This search covers 10 crystals of space group Pm. The target longitudinal speed of sound is 4.467 km/s, with a tolerance of 0.100 km/s. One candidate at a time is calculated with PBEsol, using the unnamed plane-wave code.

The table below gives the mean nearest-neighbour distance for each candidate. These values come from earlier calculations.

| candidate | mean nearest-neighbour distance (Å) |
|---|---|
| Si3Ge2SnN8 | 1.78 |
| Al2GaInP4 | 2.38 |
| Al4SeS3 | 2.32 |
| In4SeS3 | 2.54 |
| In2AsP | 2.57 |
| GaIn3P4 | 2.45 |
| Al2Ga4As3P3 | 2.38 |
| Cr2Pd3Pt5 | 2.70 |
| Al2In2As3P | 2.47 |
| Ga4SeS3 | 2.34 |

Earlier results for crystals of space group Pm help here. In them, mean nearest-neighbour distance and longitudinal speed of sound mostly move in opposite directions. The choice of candidate follows from this.

We start with Cr2Pd3Pt5. The calculation gives 4.308 km/s. The value lies below the target. So the next candidate should have a smaller mean nearest-neighbour distance. We take In2AsP, whose mean nearest-neighbour distance is 2.57 Å. The result is 4.354 km/s. Drawing a straight line through the two latest results gives a mean nearest-neighbour distance of about 2.25 Å. The nearest candidate left is Al4SeS3, with a mean nearest-neighbour distance of 2.32 Å. Its result is 4.526 km/s. This crystal meets the target within the tolerance. No further candidates are needed.